The question here is which of 11 films with (10-10) faces reaches a surface energy of 0.78 J/m², give or take 0.06 J/m². We calculated the surface energy one candidate at a time, using PBE in VASP 6.6.1.

We start from the mean nearest-neighbour distances of the candidates, which were calculated before:

```
candidate       crystal structure    film  mean nearest-neighbour distance (Å)
Al2Si(10-10)            CdI2 type   7.4 Å                               2.6827
MnCrSe2(10-10)              P-3m1   6.6 Å                               2.5951
Mg5Ge(10-10)                  R32   9.4 Å                               2.8430
GaP(10-10)               wurtzite  13.5 Å                               2.3481
VWN2(10-10)                 P-3m1   9.7 Å                               2.0539
PbSnS2(10-10)                R-3m   4.8 Å                               2.6385
YMgTl(10-10)                P-62m  13.1 Å                               3.0258
VMoAs2(10-10)               P-3m1  11.4 Å                               2.4689
HfTiN2(10-10)               P-3m1  10.7 Å                               2.1551
GaAlN2(10-10)                R-3m   3.4 Å                               1.9168
Ti2CN(10-10)                P-3m1   7.8 Å                               2.0840
```

To pick candidates, we used a trend from earlier results for films with (10-10) faces. There, a larger mean nearest-neighbour distance mostly comes with a lower surface energy.

1. We started with Mg5Ge(10-10), which gives 0.53 J/m².
2. The value is below the target, so we picked Al2Si(10-10), which has a smaller mean nearest-neighbour distance (2.6827 Å). Its result is 0.79 J/m².

So this is the crystal we were looking for.